This search looks for the biaxial strain in the (111) plane that brings the minimum direct gap of CdTe (zinc blende) to 0.568 eV within 0.002 eV. All runs use PBE in CP2K. Runs are possible at -1, 0, +1 and +2 % only, so the answer has to be one of these settings.

At +2 %, the first run yields 0.423 eV. A value below the target came from the very first run, which used an extreme setting. Only the settings on the opposite side are left, and +1 % is tried next, giving 0.481 eV. Moving in the right direction but falling short, the search continues at −1 %, which gives 0.567 eV. That result lies close enough to 0.568 eV, so no further run is needed.